Determination of the share of In replaced by Al at which GaIn4As5 (Cm) attains a prescribed lattice parameter b

This problem asks for the share of In replaced by Al that brings the lattice parameter b of GaIn4As5 (Cm) to 4.0996 Å, within 0.0100 Å. Each run is a PET-MAD-S 1.6+D3(BJ) calculation in UPET. Runs are possible at 0, 37.5, 50, 75 and 100 %, and at no intermediate or other setting.

Starting at 0 %, the calculation gives 4.2312 Å.

The first run, at the extreme setting, gave a value that was too high, which leaves only one direction open. The run at 50 % comes next and yields 4.1044 Å. This result is acceptable within the tolerance, which ends the search.